### A target mean nearest-neighbour distance sought across crystals of space group R-3m that contain gallium

This record addresses the following question: which of 14 crystals of space group R-3m that contain gallium has a mean nearest-neighbour distance of 2.663 Å, within 0.030 Å? The mean nearest-neighbour distance is calculated for one candidate at a time with PBEsol in GPAW 26.7.0.

The mean atomic mass of each candidate is already known and is listed below.

```
candidate   mean atomic mass (u)
GaAlN2                        31
YGaN2                         47
Li4GaIn2As                    50
ScGaN2                        36
Ga                            70
GaInAs2                       84
Zn5Ga3                        67
Al4GaTl3                      99
Ga2SbBr                       85
Ga2Fe4Co                      60
Ga3Pb2S2                      98
LiGa4Fe6                      56
Li4GaIn2Sb                    56
GaCuF4                        35
```

Among crystals of space group R-3m that contain gallium, a higher mean atomic mass has mostly gone with a larger mean nearest-neighbour distance in earlier results, and the search uses this as a guide. GaCuF4 is taken first. Its mean nearest-neighbour distance comes out as 2.059 Å. Since the result is below target, GaInAs2 is chosen for its higher mean atomic mass of 84 u. It gives 2.705 Å. The value is above the target. Next comes a crystal with a lower mean atomic mass: Zn5Ga3, at 67 u. Its result is 2.675 Å. As the result falls within the tolerance, this crystal is the one the search was for.